Which of 9 crystals with the rock-salt structure has a maximum zone-centre phonon frequency without LO shift of 258.50 cm⁻¹, within 10.00 cm⁻¹? The maximum zone-centre phonon frequency without LO shift is calculated with PBEsol+D3 in GPAW, one candidate at a time. For each candidate, the volume per atom is already known from previous calculations:

| candidate | volume per atom (Å³) |
|---|---|
| SiC | 8.198 |
| GaAs | 18.442 |
| GaP | 16.436 |
| InP | 19.849 |
| InAs | 22.009 |
| MgO | 9.202 |
| InTe | 28.467 |
| AlAs | 17.821 |
| AlP | 15.762 |

For crystals with the rock-salt structure, previous results suggest a simple guide: where the volume per atom is larger, the maximum zone-centre phonon frequency without LO shift is mostly lower. The candidates are picked with this in mind. The first candidate is GaAs, with a maximum zone-centre phonon frequency without LO shift of 140.33 cm⁻¹. Because this is too low, we try MgO, which has a smaller volume per atom (9.202 Å³), and obtain 410.44 cm⁻¹. A linear estimate from the last two results places the target near a volume per atom of 14.400 Å³. The closest remaining candidate is AlP, at 15.762 Å³. It gives 259.69 cm⁻¹. That is within the tolerance of the target, and this crystal is the one we wanted.